We looked for the share of P replaced by N that brings the mean nearest-neighbour distance of In4AsP3 (P-43m) to 2.26 Å, with a tolerance of 0.02 Å, using PET-MAD-S 1.6 in UPET 0.3.1. Only the settings 0, 33.3, 66.7 and 100 % were possible for the runs.

The first run, at 66.7 %, gives 2.31 Å. Since this is too high and we do not yet know which way the value changes, we also ran 33.3 %, which gives 2.37 Å.

A straight line through the last two runs reaches the target at about 95 %. The nearest setting we can use is 100 %, and it gives 2.26 Å. We stopped here, since this result is within the tolerance. In total the search took three runs.